For FeAg (R-3m), the biaxial strain in the (10-10) plane is sought at which the density equals 8.690 g/cm³ to within 0.010 g/cm³. The calculations use PBE in SIESTA 5.4.2. Runs may be made at -0.8, 0, +0.8 and +1.6 %. No other settings are possible.

The initial run at 0 % gives a value of 8.881 g/cm³. As stretching a crystal usually lowers its density, and the present result is too high, the setting +1.6 % lies on the appropriate side. Its run gives 8.696 g/cm³. The target is 8.690 g/cm³, and this result falls within the tolerance. The search ends after two runs.